## Selection of a crystal with a given ionisation energy from a set of films that contain arsenic

Calculations with PBE0@PBE in GPAW 26.7.0 are used to find, among 12 films that contain arsenic, a crystal whose ionisation energy equals 5.978 eV to within 0.030 eV. Only one candidate is calculated at a time. The crystal structures were relaxed beforehand with PBE. The candidates are listed below together with their band gap, taken from earlier calculations.

```
candidate	crystal structure	film	band gap (eV)
CaCd2As2(11-20)	P-3m1	4.5 Å	2.25
Al2Ga3As5(100)	Imm2	6.1 Å	1.55
Al6Ga4As5P5(100)	–	8 Å, P at the surface	2.56
AlIn2AsP2(11-20)	P3m1	6.2 Å	1.92
AlGa4As5(010)	Cm	6.1 Å	1.65
Al3Ga2As5(100)	Imm2	6.1 Å	1.54
GaAs(110)	zinc blende	4.1 Å	2.84
K2Sn2SbAs(11-20)	P3m1	4.3 Å	1.86
Al3As2P(11-20)	P3m1	8.0 Å	2.56
GaAlAs2(100)	C2	14.2 Å	2.14
Al2SbAs(11-20)	R3m	6.3 Å	1.23
InAs(110)	–	13 Å, As at the surface	1.47
```

Among films that contain arsenic, earlier results indicate that the ionisation energy is mostly higher where the band gap is larger. This trend was used in selecting candidates.

The first candidate is Al2Ga3As5(100), for which an ionisation energy of 5.894 eV is obtained. As the value falls short of the target, a candidate with a larger band gap is chosen, namely AlGa4As5(010) (1.65 eV), which yields 5.841 eV. For AlGa4As5(010), the deviation from the target increased rather than decreased, indicating that the band gap does not fully account for the result. The search proceeds nonetheless. A crystal with a larger band gap is required because the result lies below the target. K2Sn2SbAs(11-20), with a band gap of 1.86 eV, is calculated next and gives 3.805 eV. Contrary to the expected trend, the value for K2Sn2SbAs(11-20) lies further from the target. This shows that the band gap is not the only relevant factor, and further candidates are calculated. With the result below the target, GaAs(110) is selected next for its larger band gap of 2.84 eV. This yields 5.986 eV. This is within the tolerance of the target, 5.978 eV, and this crystal is therefore identified as the one sought. The search ended after four runs.